The question was which of these 10 crystals of space group P3m1 that contain sulfur reaches a band gap of 1.582 eV, give or take 0.060 eV. I worked through them one by one with optB88-vdW+U in VASP 6.6.1. Here is the mean nearest-neighbour distance for each candidate, taken from earlier calculations:

```
candidate     mean nearest-neighbour distance (Å)
Zn2Pb2Te2SeS                               2.6026
Zn2Hg2Te2SeS                               2.5287
Zn2Cd2Te2SeS                               2.5217
Cd3TeS2                                    2.6044
Zn3TeS2                                    2.3815
Zn3HgSeS3                                  2.3708
Zn2Be2Te2SeS                               2.3842
Zn3CdSeS3                                  2.3680
Hg3TeS2                                    2.6324
MgZn3SeS3                                  2.3565
```

The choice was guided by earlier results on crystals of space group P3m1 that contain sulfur: those with a larger mean nearest-neighbour distance mostly have a smaller band gap.

The first crystal I calculated was Cd3TeS2, which gave 0.000 eV. That was too low. I tried MgZn3SeS3 next, with a mean nearest-neighbour distance of 2.3565 Å, which is smaller, and found 1.957 eV. From a linear estimate based on the last two results, the target should be near a mean nearest-neighbour distance of 2.4040 Å. The closest remaining candidate is Zn2Be2Te2SeS, at 2.3842 Å, which gave 1.109 eV. Joining the last two results with a straight line, I expected the target at a mean nearest-neighbour distance of roughly 2.3687 Å. So I took Zn3CdSeS3 (2.3680 Å) and got 1.546 eV. So this one fits, and I did not need to look further.